Dependence of the mean nearest-neighbour distance of Ga (Cmce) on thickness of a film with (001) faces

To locate the thickness of a film with (001) faces that brings the mean nearest-neighbour distance of Ga (Cmce) to 2.5275 Å (tolerance 0.0060 Å), we carried out a series of PBEsol calculations with SIESTA. Calculations are available only at the following settings: 6.7, 9, 11.2 and 13.4 Å.

The first run, at 13.4 Å, gives 2.5016 Å. A value below the target at the limiting setting restricted the search to the settings on the opposite side. Accordingly, 11.2 Å was chosen for the second run, and it gave 2.5092 Å. Since the last step was in the correct direction but insufficient, we continued to 9 Å, which gives 2.5252 Å. This lies within the tolerance of the target value, and the search therefore stops here.

The following table gathers the runs described above, arranged in the order in which they were made.

```json
[
  {"thickness (Å)": 13.4, "mean nearest-neighbour distance (Å)": 2.5016},
  {"thickness (Å)": 11.2, "mean nearest-neighbour distance (Å)": 2.5092},
  {"thickness (Å)": 9, "mean nearest-neighbour distance (Å)": 2.5252}
]
```